I sought the strain along [100] under uniaxial stress at which the band gap of LaYAl2O6 (I-42m) reaches 3.72 eV within 0.01 eV, using PBE calculations in SIESTA 5.4.2. Before these calculations, I had relaxed all structures with PBEsol. Calculations can be carried out only at the following settings: -1.6, -0.8, 0, +0.8 and +1.6 %.

The initial calculation at 0 % resulted in 3.68 eV. The result is too low, but one point cannot show the direction of change, so I added a run at +1.6 %. This gave 3.72 eV. The result agrees with the target within the tolerance, and the search was complete after two runs.